### Finding a crystal with a given maximum zone-centre phonon frequency without LO shift among crystals of space group P4/mmm that contain fluorine

Our task is to find, among 14 crystals of space group P4/mmm that contain fluorine, a crystal with a maximum zone-centre phonon frequency without LO shift of 424.94 cm⁻¹, within 10.00 cm⁻¹. Each candidate is calculated in turn with PET-MAD-S 1.6, using UPET.

Each candidate's mean nearest-neighbour distance is already available from earlier calculations, and the table below sets these values out.

| candidate | mean nearest-neighbour distance (Å) |
|---|---|
| SrMgF4 | 2.2670 |
| CuGePF | 2.1962 |
| CsRbClF | 3.1287 |
| K2ClF | 2.9655 |
| CsAgClF | 2.6109 |
| K2CuBiF6 | 2.3282 |
| K2PdF4 | 2.1966 |
| TaO2F | 1.9550 |
| CsWN2F | 2.2145 |
| CdPbF4 | 2.4024 |
| Na2CuBiF6 | 2.2631 |
| Cs2CuBiF6 | 2.3876 |
| Rb2CuBiF6 | 2.3529 |
| Rb2NaBiF6 | 2.3586 |

For crystals of space group P4/mmm that contain fluorine, earlier results suggest that the mean nearest-neighbour distance and the maximum zone-centre phonon frequency without LO shift tend to move in opposite directions: a larger mean nearest-neighbour distance mostly comes with a lower maximum zone-centre phonon frequency without LO shift. This helps us choose among the candidates.

The first candidate is Rb2CuBiF6, and the calculation gives a maximum zone-centre phonon frequency without LO shift of 380.16 cm⁻¹. As the last result is too low, we pick CsWN2F, whose mean nearest-neighbour distance of 2.2145 Å is smaller, and find 489.83 cm⁻¹. By a linear estimate from the last two results, the target should lie at a mean nearest-neighbour distance of about 2.2964 Å. The candidate left that comes nearest is SrMgF4, with 2.2670 Å, and its result is 427.83 cm⁻¹. That falls within the tolerance, so the search ends here with this crystal after three runs.